We want to know at what pressure the minimum direct gap of Sc2Ge2O7 (C2/m) comes to 9.96 eV, give or take 0.01 eV. To find out, we run r2SCAN50 in VASP 6.6.1. Before running these calculations, we relaxed all structures with HSE06. You can pick from 0, 3, 6, 9 and 12 GPa, and no other settings are possible for the runs.

Our starting point is 0 GPa, with a result of 9.86 eV. The first run, at the outermost setting, gave a value that is too low. With that, the search can only move in one direction. Next comes 3 GPa, with a result of 9.96 eV. The result lies within the tolerance, which completes the search.